At what thickness of a film with (110) faces does the electron affinity of NaC (I4_1/acd) reach 1.835 eV, within 0.050 eV? To be settled by PBEsol calculations in VASP. We are restricted to 4.8, 7.1, 9.5 and 11.9 Å. Any other setting cannot be run.

Began at 7.1 Å and got 1.624 eV.

That is below the target. With only one point the direction is unclear, so a second run at 11.9 Å, giving 1.830 eV.

Inside the tolerance, so search finished. Total: two runs.